Calculations with r2SCAN in GPAW 26.7.0 are used to find the pressure at which the volume per atom of AlNi (CsCl type) comes to 11.30 Å³, to within 0.03 Å³. Calculations are available only at 0, 4, 8 and 12 GPa.

At 4 GPa, the starting point, the calculation gives 11.52 Å³. Because pressure lowers the volume per atom, a value that is too high points to 12 GPa as the next setting. This run gives 11.09 Å³. On a linear estimate from the last two points, the target would be met at about 8.1 GPa. A run at 8 GPa, the nearest setting available, gives 11.30 Å³. The value is thus close enough to the target of 11.30 Å³, and the search concludes.

A complete list of the runs, in the order in which they were made, is given in the table below.

```
pressure (GPa)  volume per atom (Å³)
4                              11.52
12                             11.09
8                              11.30
```